**Searching among crystals of 5 elements for a chosen Young's modulus**

The question here is which of 10 crystals of 5 elements has a Young's modulus of 146.80 GPa, to within 8.00 GPa. I calculated the Young's modulus of the candidates one after another with PBEsol, using VASP 6.6.1.

Table 1 lists the formation energy of each candidate, taken from earlier calculations.

```
candidate	structure	formation energy (eV/atom)
LaTaSiGeO8	I-4m2	-2.658
AlGa2BP2N2	Pm	-0.413
GaAgHg2SeS3	Cm	-0.332
ScTaSiGeO8	I-4m2	-2.755
GaAgHg2Se3S	Cm	-0.311
YTaSiGeO8	I-4m2	-2.770
Sr6Li2SbAsO12	R-3	-2.486
LaNbSiGeO8	I-4m2	-2.605
Zn2CdHgSe2S2	P3m1	-0.537
ZrHfTiSiO8	Imm2	-3.181
```

Among crystals of 5 elements, a higher formation energy has in earlier calculations mostly gone together with a lower Young's modulus, and I relied on this to choose the next candidate.

The first candidate was GaAgHg2Se3S, for which I obtained a Young's modulus of 45.36 GPa. That is too low. Moving to a lower formation energy, I calculated Sr6Li2SbAsO12, whose formation energy is -2.486 eV/atom, and found 137.94 GPa. Drawing a straight line through the two most recent points, I expect the target at a formation energy of roughly -2.694 eV/atom. I therefore calculated LaTaSiGeO8, whose formation energy of -2.658 eV/atom is the closest left, and obtained 198.28 GPa. That is too high. Moving to a higher formation energy, I calculated LaNbSiGeO8, whose formation energy is -2.605 eV/atom, and found 143.52 GPa. This agrees with 146.80 GPa within the tolerance, so no further candidates needed to be examined.